Which of 11 crystals that contain indium has a band gap of 1.04 eV, to within 0.05 eV? I answer it with PBEsol in GPAW, one candidate after another. The geometries are those relaxed with PBE, a separate step with another method. The mean atomic mass is known for all candidates, as listed below.

| candidate | structure | mean atomic mass (u) |
|---|---|---|
| Al2In3As3N2 | Cm | 65.12 |
| Ga2In2SiO8 | C2/m | 40.40 |
| In2Se3 | R-3c | 93.31 |
| Al3InB2N6 | P3m1 | 25.12 |
| AlIn2 | I4/mmm | 85.54 |
| Be2InN2Cl | P-6m2 | 32.72 |
| Y3InN4 | C2/m | 54.70 |
| CsHf2InO6 | P4/mmm | 70.07 |
| Al2In2SbAs2P | Pm | 73.27 |
| AlGa6InN8 | Pm | 42.01 |
| In2Ni2AgAu | P-6m2 | 108.64 |

For crystals that contain indium, earlier results show the band gap mostly falling as the mean atomic mass rises. I use this to pick the next candidate.

1. Ga2In2SiO8 goes first, at 1.52 eV.
2. Too high, so I move to a higher mean atomic mass. Al2In3As3N2 has 65.12 u and comes out at 0.00 eV.
3. From the last two results, a straight line gives about 48.21 u for the mean atomic mass. I take AlGa6InN8 (42.01 u), the nearest candidate left, and get 1.33 eV.
4. Going by a straight line through the last two results, the target lies near a mean atomic mass of 47.05 u. The closest remaining candidate is Y3InN4, at 54.70 u, which gives 1.01 eV.

This lies within the tolerance, so the search ends with this crystal after four runs.